### Density of states near the Fermi level of Co3Ni3Pt2 (Pm) as a function of strain along [010] under uniaxial stress

We search for the strain along [010] under uniaxial stress that brings the density of states near the Fermi level of Co3Ni3Pt2 (Pm) to 1.15 states/eV per atom within 0.01 states/eV per atom, using revPBE in SIESTA. The crystal structures come from an earlier relaxation with PBEsol. We can run calculations only at 0, +1.5, +3 and +4.5 %.

The search begins at 0 %, which gives 1.11 states/eV per atom.

The first run takes the outermost setting and undershoots the target. With settings available on one side only, +1.5 % comes next and produces 1.15 states/eV per atom. The result lies within the tolerance, which ends the search after two runs.